The aim is to identify, among 11 crystals that contain osmium, one whose mean nearest-neighbour distance equals 2.66 Å within 0.03 Å. Each candidate is calculated separately in UPET using PET-OMAD-S. The values of the mean atomic mass, known beforehand for all candidates, are given in the table below.

| candidate | structure | mean atomic mass (u) |
|---|---|---|
| MgZrOs2C4 | P4mm | 68.0 |
| Zn4GaCdOs2 | R-3m | 103.0 |
| AlOs | CsCl type | 108.6 |
| OsMo3 | Pm-3n | 119.5 |
| Sr2OsH6 | Fm-3m | 41.3 |
| OsS2 | Pa-3 | 84.8 |
| Al4Ni3Os | Im-3m | 59.3 |
| MgZn4GaOs2 | R-3m | 92.0 |
| SrOs4Sb12 | Im-3 | 135.9 |
| OsO3 | ReO3 type | 59.6 |
| ScOs2 | P6_3/mmc | 141.8 |

In earlier results for crystals that contain osmium, those with a higher mean atomic mass have, for the most part, a larger mean nearest-neighbour distance. The selection of candidates takes this into account.

Zn4GaCdOs2 is taken as the starting candidate, and its mean nearest-neighbour distance is found to be 2.61 Å. With the value too low, AlOs is chosen next for its higher mean atomic mass of 108.6 u. The calculation returns 2.59 Å. The result for AlOs moved away from the target, contrary to the rule of thumb, which shows that the mean atomic mass alone does not decide the outcome. The search continues. With the value too low, OsMo3 is chosen next for its higher mean atomic mass of 119.5 u. The calculation returns 2.54 Å. The result for OsMo3 runs against the expected trend, moving away from the target. The mean atomic mass therefore offers only partial guidance, and the search continues. With the value too low, SrOs4Sb12 is chosen next for its higher mean atomic mass of 135.9 u. The calculation returns 2.68 Å. This is close enough to the target of 2.66 Å, and the search concludes with this crystal after four runs.